The task is to find, among 13 films that contain aluminium, a crystal whose ionisation energy is 5.360 eV to within 0.090 eV. I run PBE calculations in VASP 6.6.1 for one candidate after another. From earlier calculations I already know the band gap of each candidate:

```
candidate           crystal structure    film  band gap (eV)
AlInAsP(11-20)                    R3m   6.2 Å          0.534
AlN(0001)                    P6_3/mmc  18.8 Å          3.156
Al5AsP4(100)                      I-4  17.6 Å          0.579
Al3In2As3P2(11-20)                R3m   4.1 Å          1.914
AlIn4Sb3As2(11-20)                R3m   4.5 Å          1.276
ScAlGaN3(11-20)                  P3m1   7.6 Å          0.857
AlIn4P5(11-20)                    R3m   4.1 Å          1.928
AlGaO3(100)                      C2/m  11.8 Å          2.957
YAlO3(11-20)                     R-3c  10.6 Å          3.990
AlHO2(110)                       Pnma   6.9 Å          3.122
AlIn4As3P2(11-20)                 R3m   4.2 Å          1.769
Al4GaAs4P(11-20)                  R3m   4.0 Å          1.911
Sc3AlN4(11-20)                   R-3m   6.3 Å          1.162
```

For films that contain aluminium, earlier results suggest that the ionisation energy is mostly higher where the band gap is larger. I let this guide the search.

I begin the search with YAlO3(11-20) and obtain an ionisation energy of 6.450 eV. That is too high, so I turn to a crystal with a smaller band gap: AlGaO3(100), whose band gap is 2.957 eV. It gives 6.811 eV. Contrary to the rule of thumb, AlGaO3(100) takes the value further from the target. Evidently the band gap does not decide everything, and I continue. Since the value is too high, I choose a crystal with a smaller band gap, namely Sc3AlN4(11-20) at 1.162 eV. Its result is 3.713 eV. Fitting a straight line through the two latest results, I estimate a band gap of about 2.116 eV. No remaining crystal is closer than AlIn4P5(11-20), with 1.928 eV, which gives 5.534 eV. The linear estimate from the last two results is a band gap of about 1.855 eV. Among the remaining crystals, Al4GaAs4P(11-20) with 1.911 eV is nearest, and its result is 5.610 eV. With Al4GaAs4P(11-20) the value moved the wrong way, which shows that the band gap is not the only thing that matters. The search goes on. To bring the value down, I go to a crystal with a smaller band gap: AlIn4As3P2(11-20) (1.769 eV). It gives 5.341 eV. This is the crystal I was looking for, so the search ends here.